## Which of the crystals of two elements reaches the target maximum zone-centre phonon frequency without LO shift

Using vdW-DF-C09 in SIESTA 5.4.2, we calculate the maximum zone-centre phonon frequency without LO shift of 11 crystals of two elements one by one until one reaches 301.1 cm⁻¹ within 9.0 cm⁻¹.

The table lists the mean atomic mass of each candidate, which is already known.

```
candidate	structure	mean atomic mass (u)
MnBr2	rutile	71.6
NiCu2	fluorite	61.9
AuBr	P4_2/ncm	138.4
TaSe2	P6_3/mmc	113.0
NbP	WC type	61.9
CoPt	CsCl type	127.0
Hf2Cu	I4/mmm	140.2
NbS2	CdI2 type	52.3
InTe	I4/mcm	121.2
TiSi	NiAs type	38.0
PdPt	P4/mmm	150.8
```

Earlier work on crystals of two elements shows the maximum zone-centre phonon frequency without LO shift mostly falling as the mean atomic mass rises, so candidates with a higher mean atomic mass are expected to have a lower maximum zone-centre phonon frequency without LO shift. Hf2Cu comes first and gives 165.1 cm⁻¹. The value falls short, so we move to MnBr2, with a lower mean atomic mass of 71.6 u. It returns 202.6 cm⁻¹. The result falls short of the target. We therefore pick TiSi, whose mean atomic mass is lower at 38.0 u, and obtain 441.0 cm⁻¹. Too high. The next candidate, NiCu2, has a higher mean atomic mass (61.9 u) and yields 301.0 cm⁻¹. The search therefore ends with this crystal after four runs.